## Target maximum zone-centre phonon frequency without LO shift: a search among crystals of space group P3m1

Among 10 crystals of space group P3m1, we want one whose maximum zone-centre phonon frequency without LO shift is 301.5 cm⁻¹, within 10.0 cm⁻¹. The maximum zone-centre phonon frequency without LO shift is calculated for each candidate in turn, with SevenNet-l3i5 in SevenNet. Earlier calculations give the following volume per atom for each candidate.

```
candidate    volume per atom (Å³)
MgZnSn2O4                    15.8
ZnCuS2                       19.0
GeSnPb2                      35.0
Al5Ni2Cu2Pt                  14.4
AlGaBi2                      33.5
AlBSbAs                      21.2
MnZnTeO                      21.1
Mg2CdAsP                     21.3
HfMoC                        14.3
VW3CN3                       10.1
```

Among crystals of space group P3m1, those with a larger volume per atom mostly have a lower maximum zone-centre phonon frequency without LO shift, judging by earlier results. That shapes which candidate we try.

Starting with GeSnPb2, we get a maximum zone-centre phonon frequency without LO shift of 207.1 cm⁻¹.

The result is below target, so a smaller volume per atom is called for. AlGaBi2 has 33.5 Å³ and comes out at 202.2 cm⁻¹.

The result for AlGaBi2 moved away from the target, against the rule of thumb, so volume per atom is clearly not the whole story. We carry on. We fell short, so the next pick has a smaller volume per atom. That is Mg2CdAsP, with 21.3 Å³, giving 286.8 cm⁻¹.

A straight line through the last two results puts the target at a volume per atom of about 19.2 Å³. Of the crystals left, ZnCuS2 comes nearest, at 19.0 Å³, and it gives 299.3 cm⁻¹.

That matches the target of 301.5 cm⁻¹, and the search ends with this crystal.